This section looks for a crystal among 12 crystals that contain aluminium whose effective hole mass is 1.7 mₑ, give or take 0.1 mₑ. Candidates are calculated one by one with PBE in SIESTA 5.4.2. The minimum direct gap of every candidate is already known from earlier calculations. The table below collects these values.

```
candidate    structure  minimum direct gap (eV)
ZrAl2PbO6        P-3m1                      1.3
Al2GaSb3         I-4m2                      0.6
LaAl2BO6           R32                      3.0
Al2Ga5As5P2        R3m                      0.6
Al2BAsP2          Imm2                      1.5
SrZrAl2O6        I-42m                      2.8
MgAl2O4         spinel                      5.0
GaAlP2             R3m                      1.8
YAl2InN4            Pm                      1.7
Al2CuAuO4        P-6m2                      2.1
AlGa3In2N6          Pm                      0.7
Al2Ga2GeO8        C2/m                      2.7
```

The choice is guided by earlier results for crystals that contain aluminium: those whose minimum direct gap is larger mostly have an effective hole mass that is larger. We begin with Al2CuAuO4, whose effective hole mass comes out as 0.5 mₑ. That is too low, so we turn to a crystal with a larger minimum direct gap: LaAl2BO6, whose minimum direct gap is 3.0 eV. It gives 1.7 mₑ. It therefore matches the target of 1.7 mₑ, and the search is complete.